**Exercise: a search through sheets that contain germanium for a chosen electron affinity**

The task is to find, among 12 sheets that contain germanium, a crystal whose electron affinity is 3.571 eV within 0.070 eV. We use r2SCAN+rVV10 in VASP 6.6.1 and calculate one candidate after the other. The atomic positions and cell shapes were relaxed with rev-vdW-DF2 first. Earlier calculations give the band gap of each candidate, listed in the table below.

| candidate | form | band gap (eV) |
|---|---|---|
| GeS | 3 layers | 1.58 |
| GeSe | 2 layers | 1.15 |
| GeSnPCl | single layer | 1.28 |
| Ge4SeS3 | single layer | 1.35 |
| Sc2Ge2Se5 | 2 layers | 1.04 |
| Ge3SnSe4 | 2 layers | 1.12 |
| GePbO2 | 2 layers | 2.28 |
| Ge2SeS | single layer | 1.48 |
| GeSnBi4Te8 | single layer | 0.89 |
| Sc2Ge2S5 | 2 layers | 1.12 |
| Ge2BrN | 2 layers | 1.02 |
| GeSnSeS | single layer | 0.84 |

Earlier results for sheets that contain germanium show that those with a larger band gap mostly have a smaller electron affinity. We use this to guide the choice.

1. First we calculate GeSnPCl and obtain 4.484 eV.
2. We need a lower result, which points to a larger band gap. GeS, with 1.58 eV, gives 3.549 eV.

This is within the tolerance, so this crystal is the one we were looking for.